Selecting one of the crystals that contain hafnium by its band gap

Which of 9 crystals that contain hafnium reaches a band gap of 2.30 eV, within 0.10 eV? To answer this, I computed the band gap of one candidate at a time with LDA in GPAW. All calculations start from structures that I relaxed previously with PBE. The mean atomic mass of each candidate is already known and is listed in the table below.

```
candidate    structure  mean atomic mass (u)
BaCaHf2O6         P4mm                  63.0
ZrHfPb2O6       P4/mmm                  78.0
ZrHfSe4           Pmmn                  97.6
HfGeSn2O8           Cm                  51.4
ZrHfSi2O8        I-4m2                  37.8
Zr3HfO8           Amm2                  48.3
HfGaN2F          P-6m2                  59.0
HfO2              Pbca                  70.2
SrLiLaHf3O9       P3m1                  60.9
```

I chose candidates using a trend seen in earlier results for crystals that contain hafnium: those with a higher mean atomic mass mostly have a smaller band gap. The first candidate was ZrHfSe4, for which I obtained a band gap of 0.15 eV. With the result too low, I selected HfO2, which has a lower mean atomic mass of 70.2 u. It yielded 3.81 eV. Drawing a straight line through the two most recent points, I expect the target at a mean atomic mass of roughly 81.5 u. I therefore calculated ZrHfPb2O6, whose mean atomic mass of 78.0 u is the closest left, and obtained 2.23 eV. This matches the target of 2.30 eV within the tolerance, so the search ended here after three runs.